### Finding the biaxial strain in the (001) plane that gives GePb5O8 (P-1) a chosen band gap

The aim is a band gap of 2.360 eV for GePb5O8 (P-1), within 0.010 eV, and the setting to vary is the biaxial strain in the (001) plane. Each run is an OFR2 calculation in VASP. I should add that the structures themselves were relaxed earlier with r2SCAN+rVV10, not with the method used for these values. My calculations are limited to the following settings: -2, -1, 0, +1 and +2 %.

Starting at 0 %, I find 2.327 eV. The result lies below the target, and a second run is needed to find the direction. At -2 % it comes out at 2.435 eV. Drawing a straight line through the last two results, I expect the target near -0.6 %. I take the closest available setting, -1 %, and get 2.387 eV. The target 2.360 eV lies between the results for -1 % and 0 %, which are neighbouring settings, but neither is close enough. The nearer of the two is -1 %, with 2.387 eV. A straight line between them would reach the target at about -0.5 %.